Search among crystals of space group C2 for a target minimum direct gap

Target: a minimum direct gap of 3.4 eV, within 0.2 eV. Candidates: 13 crystals of space group C2. Each is calculated in turn with PBE in CP2K. Mean nearest-neighbour distance for each candidate, from earlier calculations:

| candidate | mean nearest-neighbour distance (Å) |
|---|---|
| Al2B3As5 | 2.18 |
| Zn2Sn2AsP3 | 2.46 |
| ScInN2 | 2.27 |
| ZrHfO4 | 1.95 |
| K2TaNbO6 | 2.11 |
| Li4YNbO6 | 2.06 |
| Si3SO8 | 1.61 |
| Si4Sn | 2.42 |
| Li4YTaO6 | 2.05 |
| ScGaN2 | 2.15 |
| Ge3Sn3N8 | 1.92 |
| Ti2SiO6 | 1.72 |
| ZrSiGe2O8 | 1.73 |

For crystals of space group C2, earlier results indicate that the minimum direct gap is mostly smaller where the mean nearest-neighbour distance is larger. The search uses this to decide which candidate to try.

Starting with ScInN2 gives a minimum direct gap of 1.7 eV. Too low, so the search moves to a smaller mean nearest-neighbour distance. ZrHfO4 has 1.95 Å and gives 4.6 eV. The last two results, joined by a straight line, point to a mean nearest-neighbour distance of about 2.08 Å. Li4YNbO6, at 2.06 Å, is the closest left. It gives 3.4 eV. This is the one that was looked for, with the target of 3.4 eV met.